At which share of In replaced by Ga does the mean nearest-neighbour distance of InAs (rock salt) reach 2.6701 Å, within 0.0100 Å? We answer this with MACE-MPA-0 calculations in MACE. We can only run the calculation at the following settings: 0, 25, 50, 75 and 100 %.

At 0 %, the starting point, the result is 2.8599 Å.

The first run used a setting at one end of the range, and its value came out too high. That leaves only settings on one side, so the next run uses 25 %, which gives 2.8210 Å.

The direction was right, the step too short. At 75 %, further on, the result is 2.7266 Å.

We keep going the same way, to 100 %, and obtain 2.6663 Å.

With this, we are within the tolerance of the target, and no further runs are needed.

The following table summarises the runs discussed so far, from first to last.

| share replaced (%) | mean nearest-neighbour distance (Å) |
|---|---|
| 0 | 2.8599 |
| 25 | 2.8210 |
| 75 | 2.7266 |
| 100 | 2.6663 |